For Ti2PdPtSi4 (Pm), the goal is a lattice parameter c of 6.5807 Å within 0.0100 Å, and PBE calculations in SIESTA are used to find the pressure that achieves it. Only the settings 0, 2.5, 5, 7.5 and 10 GPa were available for the calculations, and any answer must be drawn from them.

A first calculation at 0 GPa gives 6.6741 Å.

The value so far was too high. Because pressure usually shortens the lattice parameters, the next run used 2.5 GPa, which gave 6.6043 Å.

The direction was right, the distance not yet sufficient, so the next run at 7.5 GPa gives 6.4912 Å.

Because the target lies between the results for 2.5 GPa and 7.5 GPa, we place the next run at 5 GPa, which gives 6.5450 Å.

Between 2.5 GPa and 5 GPa, two neighbouring settings, the result crosses 6.5807 Å, but neither value is close enough to count. The best available is 2.5 GPa, which gives 6.6043 Å. Interpolating linearly between the two suggests that the target would be met at about 3.5 GPa.